The aim is to find, among 14 films with (010) faces, one with a surface energy of 2.20 J/m² within 0.09 J/m². Candidates are calculated one by one using PET-OMat-S in UPET 0.3.1.

Earlier calculations give the following values of mean nearest-neighbour distance for the candidates.

```
candidate         crystal structure    film  mean nearest-neighbour distance (Å)
FeCo(010)                    P2_1/m   8.0 Å                               2.3925
Ba3Cd2Sb4(010)                 C2/m   9.9 Å                               3.0398
AlBN2(010)                   Pmc2_1  10.1 Å                               1.6636
Zr2CN(010)                     C2/m   6.6 Å                               2.1403
InAs(010)                 rock salt  10.2 Å                               2.7936
NiCu2Pt(010)                   C2/m   3.9 Å                               2.4887
FeCo2Pt(010)                   C2/m   6.4 Å                               2.4465
GaInN2(010)                      Cm   5.0 Å                               1.9648
TaNbC2(010)                    R-3m   4.7 Å                               2.1811
Al2In3SbAs4(010)                 Cm   8.5 Å                               2.5684
Pt2SiGe(010)                 Pmc2_1  18.1 Å                               2.4313
MgCu2O3(010)                   Pmmn  14.0 Å                               1.9570
NaLiGa8(010)                   C2/m   6.3 Å                               2.6858
Fe3Co2Ni(010)                  Cmmm   5.8 Å                               2.4267
```

Earlier results for films with (010) faces show that those with a larger mean nearest-neighbour distance mostly have a lower surface energy, and this guides the choice of the next candidate.

The first candidate is InAs(010), with a calculated surface energy of 0.45 J/m². The result lies below the target. We therefore move to a smaller mean nearest-neighbour distance and try Zr2CN(010) (2.1403 Å), which gives 2.69 J/m². A linear estimate from the last two results suggests a mean nearest-neighbour distance of roughly 2.2832 Å. The nearest remaining candidate is TaNbC2(010), at 2.1811 Å, which yields 2.97 J/m². This goes against expectation: TaNbC2(010) brings the value further from the target, so factors other than the mean nearest-neighbour distance play a part. The search proceeds. Since the value is too high, FeCo2Pt(010) is tried next because of its larger mean nearest-neighbour distance of 2.4465 Å. Its result is 2.24 J/m². With this result inside the tolerance, the crystal sought has been found.